The question is simple: for which pressure does the density of Sr2TiSnO6 (P4/mmm) come to 5.945 g/cm³, within a margin of 0.010 g/cm³? Calculations with rigid-ion Morse in LAMMPS supply the answer. The choice is limited, as the calculations can be carried out only at 0, 2.5, 5 and 7.5 GPa.

The first run, at 5 GPa, gives 5.868 g/cm³. So far the value is too low. Since pressure raises the density, the next setting to try is 7.5 GPa, which gives 5.945 g/cm³. That is within the tolerance, so the search stops here.